### Tuning the band gap of Zr3SiO8 (P-43m) by strain along [110] under uniaxial stress

The search concerns Zr3SiO8 (P-43m) and asks which strain along [110] under uniaxial stress brings its band gap to 6.88 eV, within 0.02 eV. The answer is obtained from GLLB-SC calculations in GPAW 26.7.0. All calculations used structures that had previously been relaxed with r2SCAN. Calculations are available only at 0, +1.2, +2.4 and +3.6 %.

A first calculation at 0 % yields 7.01 eV.

A value that is too high at the very edge of the range leaves only one direction open. Accordingly, +2.4 % is tried next, with a result of 6.76 eV.

A straight line through the two most recent results suggests the target near +1.2 %. The closest available setting is at +1.2 %, and there the value is 6.88 eV.

This is within the tolerance of the target, and the search ends here.